The density of crystals of space group I-42d and the search for a target value

We look among 11 crystals of space group I-42d for one with a density of 5.2 g/cm³, within 0.1 g/cm³. The density is calculated with HISS in the unnamed plane-wave code, one candidate after another.

For every candidate we already know the mean atomic mass, as given in the following table.

```json
[
  {"candidate": "YCuTe2", "mean atomic mass (u)": 101.9},
  {"candidate": "CdSiAs2", "mean atomic mass (u)": 72.6},
  {"candidate": "GePbP2", "mean atomic mass (u)": 85.4},
  {"candidate": "MgGeSb2", "mean atomic mass (u)": 85.1},
  {"candidate": "ZnPbP2", "mean atomic mass (u)": 83.6},
  {"candidate": "ZnGeP2", "mean atomic mass (u)": 50.0},
  {"candidate": "MgGeAs2", "mean atomic mass (u)": 61.7},
  {"candidate": "AgInTe2", "mean atomic mass (u)": 119.5},
  {"candidate": "SiSnP2", "mean atomic mass (u)": 52.2},
  {"candidate": "MgGeBi2", "mean atomic mass (u)": 128.7},
  {"candidate": "InCuTe2", "mean atomic mass (u)": 108.4}
]
```

For crystals of space group I-42d, earlier results indicate that the density is mostly higher where the mean atomic mass is higher. The choice of candidates follows this trend. For MgGeAs2, the first candidate, the calculation yields 4.2 g/cm³. Since the value is too low, we choose GePbP2, which has a higher mean atomic mass of 85.4 u. The calculation yields 6.0 g/cm³. From a straight line through the two latest results, the target should be near a mean atomic mass of 74.9 u. The nearest candidate left is CdSiAs2, at 72.6 u, with a result of 5.1 g/cm³. With this value inside the tolerance, the search is complete after three runs, and this crystal is the one sought.